### Exercise: screening crystals that contain zirconium for a target formation energy

Our target is a formation energy of −3.80 eV/atom, with a tolerance of 0.10 eV/atom. The candidates are 12 crystals that contain zirconium. We compute their formation energies one by one with r2SCAN in VASP 6.6.1.

Before starting, we collect the mean nearest-neighbour distance of each candidate. These results come from earlier calculations and appear in the table below.

```
candidate          mean nearest-neighbour distance (Å)
BaSrZrTiO6 (Pmmm)                               2.1689
ZrTiSi2 (Cmmm)                                  2.6383
ZrTiN (Pmn2_1)                                  2.1457
Zr2TiVSi4 (Pmm2)                                2.5690
ZrNbNi2 (Pm)                                    2.5676
Sr3ZrRuO7 (I4mm)                                2.1510
Ca3ZrSn2O9 (Cmmm)                               2.1402
ZrZnCu2Se4 (Aem2)                               2.4153
ZrHfSe2S2 (P1)                                  2.4307
ZrHfSi2 (Pmmm)                                  2.7103
ZrHfO4 (Pmmm)                                   2.0869
Zr4NbN5 (Immm)                                  2.2642
```

Among crystals that contain zirconium, a larger mean nearest-neighbour distance mostly goes with a higher formation energy. This is known from earlier results. It helps us choose the next candidate. A first calculation for ZrNbNi2 yields a formation energy of −0.27 eV/atom. We are above the target. We therefore move to a smaller mean nearest-neighbour distance. The candidate ZrHfO4 has 2.0869 Å and gives −3.81 eV/atom. The tolerance is met. We have found the crystal after two runs.